Runs with Stillinger-Weber in LAMMPS were made to find the biaxial strain in the (110) plane at which CdS (zinc blende) had a density of 4.73 g/cm³, within 0.01 g/cm³. Only the settings 0, +0.75, +1.5 and +2.25 % were available for the runs.

Starting at 0 %, the calculated value was 4.83 g/cm³. The run left the value too high. As stretching a crystal usually lowers its density, the setting was moved to +1.5 %, and the result was 4.73 g/cm³. With the result within the tolerance around the target of 4.73 g/cm³, the search was complete after two runs.